Target ionisation energy for LiGaS2 (P3m1): a search over thickness of a film with (11-20) faces

This workflow looks for the thickness of a film with (11-20) faces that brings the ionisation energy of LiGaS2 (P3m1) to 5.94 eV, allowing a deviation of 0.04 eV, and answers the question with LDA calculations in SIESTA 5.4.2. The structures used here were relaxed beforehand with PBEsol, a separate method from the one used for the properties. No runs can be made between the listed settings, which are 3.8, 7.6, 11.4 and 15.2 Å.

A first calculation at 15.2 Å yields 5.84 eV. With the starting setting at the edge of what is available and its result below the target, the search can only proceed in one direction. It moves to 11.4 Å, where the calculation returns 5.93 eV. The value is close enough to the target, and the workflow ends the search at this point.